We search for the strain along [0001] under uniaxial stress that brings the c-axis phonon-limited resistivity at 300 K of Ta2C (CdI2 type) to 13.4 μΩ cm. The tolerance is 0.1 μΩ cm. All runs use PBEsol in the unnamed code. Runs are possible only at 0, +1, +2 and +3 %.

The search begins with a run at 0 %, which gives 13.0 μΩ cm. The first run at an extreme setting gave a value that was too low. This leaves settings on one side only. We therefore try +2 %. The result is 14.1 μΩ cm. A linear estimate from the last two runs points to about +0.7 %. We run at +1 %, the closest setting available. The result is 13.4 μΩ cm. This is close enough to the target of 13.4 μΩ cm. The search is complete.